## Finding the biaxial strain in the (0001) plane that gives ScAlInN3 (P3m1) a target mean nearest-neighbour distance

This workflow looks for the biaxial strain in the (0001) plane that brings the mean nearest-neighbour distance of ScAlInN3 (P3m1) to 2.179 Å, with a tolerance of 0.001 Å. The calculations use WC in Quantum ESPRESSO 7.5. Only the settings -1, -0.5, 0, +0.5 and +1 % can be computed.

At 0 %, the first calculation gives 2.173 Å.

The current result is too low. Since stretching a crystal usually moves its atoms apart, the next setting is chosen on the side that corrects this, which is +1 %. It gives 2.185 Å.

From the last two runs, a linear estimate puts the target at about +0.50 %. The run is made at +0.5 %, the nearest available setting, and gives 2.179 Å.

The search is complete after three runs, because this value is within the tolerance.